The question here is at which biaxial strain in the (001) plane the mean nearest-neighbour distance of Cr3GaN (Pm-3m) reaches 2.0258 Å, within 0.0020 Å, and we answer it with SevenNet-0 calculations in SevenNet. Because runs can only be done at -3.6, -2.4, -1.2 and 0 %, the question has to be settled at one of these settings.

The search begins at -1.2 %, where the value is 2.0556 Å.

Our current value is too high. Physics points the way here: stretching a crystal usually moves its atoms apart. Following that, we moved to -2.4 % and obtained 2.0401 Å.

A straight line through the last two runs reaches the target at about -3.5 %. The nearest available setting is -3.6 %, and it gives 2.0253 Å.

The result is within the tolerance, which completes the search after three runs.